**Strain along [010] under uniaxial stress as a control parameter for the volume per atom of TaNi3 (Pmmn)**

The volume per atom of TaNi3 (Pmmn) was calculated with UPET at the PET-OMat-S level for several values of the strain along [010] under uniaxial stress, until a value of 12.08 Å³ was reached within 0.01 Å³. The available settings are restricted to -3.6, -2.4, -1.2 and 0 %.

A value of 12.28 Å³ resulted from the initial run at 0 %. The value obtained so far was too high. Since stretching a crystal usually gives it more volume, the search moved to -1.2 %, which gave 12.22 Å³. A linear estimate from the previous two runs suggests -4.0 %. Accordingly, -3.6 % was chosen as the nearest available setting, yielding 12.08 Å³. With this value, the target is reproduced within the tolerance, and the search was terminated.